# Searching among films that contain platinum for a given maximum atomic spin moment

Calculations with PBEsol in VASP are used to search 14 films that contain platinum for one whose maximum atomic spin moment comes to 1.937 μB, allowing a deviation of 0.100 μB, with one candidate calculated at a time. Earlier calculations have already provided the density of states near the Fermi level for every candidate, and these values are collected below.

```
candidate          crystal structure                     film  DOS within 0.2 eV of the Fermi level (states/eV per atom)
MnAlPt(11-20)               P6_3/mmc                    8.6 Å                                                       0.72
V2PtIr(110)                        –   8 Å, Pt at the surface                                                       1.29
Fe3CoNiPt(110)                  P4mm                    3.7 Å                                                       0.93
MnFeNiPt(110)                   P4mm                    7.6 Å                                                       0.89
Co3Pt(111)                Cu3Au type                    6.2 Å                                                       1.29
NiPt2(0001)                        –  13 Å, Pt at the surface                                                       1.51
Co2Ni2Pt(11-20)                  R3m                    3.9 Å                                                       1.44
NiPtRu2(11-20)                  P3m1                    4.0 Å                                                       1.76
Ni5Pt(100)                      C2/m                   18.4 Å                                                       1.67
CoCu5Pt(010)                      Cm                    6.5 Å                                                       0.75
MnCo2Ni2Pt2W(110)                  –    8 Å, W at the surface                                                       1.18
MnCoNiPt(110)                   Pmm2                    8.5 Å                                                       1.13
GdZrPt6(111)                       –   9 Å, Zr at the surface                                                       0.93
Al4CoPtRu2(110)               P4/mmm                    4.2 Å                                                       1.06
```

Among films that contain platinum, a higher density of states near the Fermi level has mostly gone together with a smaller maximum atomic spin moment in earlier results, which provides a guide for the search.

The first candidate is MnCoNiPt(110), and its maximum atomic spin moment is calculated to be 3.684 μB. The result lies above the target, so the next candidate should have a higher density of states near the Fermi level. This is Co2Ni2Pt(11-20), whose density of states near the Fermi level is 1.44 states/eV per atom, and it yields 1.947 μB. This is accordingly the crystal that the search set out to find.